Among 13 crystals that contain hafnium, one with a mean nearest-neighbour distance within 0.030 Å of 1.927 Å is sought. Calculations with SCAN in VASP 6.6.1 are run for one candidate at a time.

For each candidate, the table gives the mean atomic mass, which is known beforehand.

| candidate | structure | mean atomic mass (u) |
|---|---|---|
| HfSiO4 | Cmmm | 45 |
| Zr2Hf2TiN5 | R-3m | 66 |
| BaSrHfGeO6 | F-43m | 57 |
| HfTi3Si4 | Pmmm | 54 |
| HfRh3 | Cu3Au type | 122 |
| HfTiSiC | Pmn2_1 | 67 |
| HfNbCN | P4/mmm | 74 |
| BaHfAs2O8 | P-3m1 | 49 |
| ZrHfCrN3 | I4mm | 61 |
| BaHfSb2O8 | P-3m1 | 57 |
| HfGeO4 | P-4m2 | 53 |
| ZrHf5C6 | C2/m | 88 |
| Zr3Hf2VN6 | P3m1 | 64 |

Earlier results for crystals that contain hafnium show that those with a higher mean atomic mass mostly have a larger mean nearest-neighbour distance. This guides the choice of candidates.

Starting with ZrHfCrN3, the calculation gives 2.120 Å. Too high. The search turns to HfSiO4, whose mean atomic mass of 45 u is lower, and finds 1.840 Å. A straight line through the last two results puts the target at a mean atomic mass of about 50 u. Of the remaining candidates, BaHfAs2O8 comes nearest (49 u), and it gives 1.812 Å. This does not fit the rule of thumb: the result for BaHfAs2O8 is further from the target, showing that mean atomic mass alone does not settle it. The search continues. With the result too low, BaHfSb2O8 follows, having a higher mean atomic mass of 57 u. It gives 1.963 Å. Drawing a straight line through the last two points, the target lies near a mean atomic mass of 55 u. The closest candidate left is HfTi3Si4, at 54 u, with a result of 2.645 Å. The result for HfTi3Si4 moved away from the target, against the rule of thumb, so mean atomic mass is not all that counts. The search goes on. With the result too high, HfGeO4 follows, having a lower mean atomic mass of 53 u. It gives 1.925 Å. The search ends here, since this crystal meets the target of 1.927 Å.